## Tuning Ba2TiOF6 (Cc) to a wanted minimum direct gap by varying the strain along [010] under uniaxial stress

The question is at which strain along [010] under uniaxial stress the minimum direct gap of Ba2TiOF6 (Cc) reaches 3.961 eV, within 0.004 eV. I answered it with PBEsol calculations in VASP. Only the following settings are available for the runs: -3, -1.5, 0, +1.5 and +3 %.

The first run, at 0 %, gives 3.953 eV. This falls short of the target. To find out which way to move, the next run is at -1.5 %, and it comes out at 3.963 eV. That is within the tolerance, so the search stops here.